We screen 9 crystals that contain sulfur for a longitudinal speed of sound of 3.4 km/s, within 0.1 km/s, calculating one candidate after another with PET-OMAD-S in UPET.

Earlier calculations provide the volumes per atom below for the candidates.

| candidate | volume per atom (Å³) |
|---|---|
| Cs2PtS2 (Immm) | 27.884 |
| Ba2TeS (P4/mmm) | 37.251 |
| K4Li4SeS3 (I4mm) | 21.690 |
| SnS2 (Fd-3m) | 22.906 |
| CaMgS2 (P4/mmm) | 20.078 |
| Mg8Te3Se4S (R-3m) | 21.934 |
| Y2CdS4 (I-42d) | 23.514 |
| TlBiS2 (R-3m) | 26.052 |
| ZnCd2Hg2S5 (Cm) | 23.709 |

For crystals that contain sulfur, earlier results show that a larger volume per atom mostly goes with a lower longitudinal speed of sound, and the choice of candidates follows this. The first candidate is K4Li4SeS3, with a longitudinal speed of sound of 4.7 km/s. This is too high, so a crystal with a larger volume per atom is next: TlBiS2, at 26.052 Å³. It gives 3.1 km/s. A straight line through the last two results puts the target at a volume per atom of about 25.234 Å³. Of those left, ZnCd2Hg2S5 comes nearest (23.709 Å³) and gives 3.8 km/s. The search closes without a hit. Its rule and the data so far call for a volume per atom in the range 23.709 Å³ to 26.052 Å³ to reach 3.4 km/s. No untried candidate lies in that range. The best result, from three runs, was 3.1 km/s for TlBiS2.